The aim of this part of the work was to locate the biaxial strain in the (110) plane for which the mean nearest-neighbour distance of Sr2TiO4 (I4/mmm) equals 2.142 Å within a tolerance of 0.003 Å. The calculations were carried out with LAK in VASP. Since runs are possible only at -2, -1, 0, +1 and +2 %, the answer is restricted to these values.

At 0 %, the initial run gives 2.127 Å.

It is known that stretching a crystal usually moves its atoms apart. As the current result was too low, this pointed to +1 % as the next setting, and the run there gave 2.141 Å. With 2.141 Å at +1 %, the target is met, and the search was completed in two runs.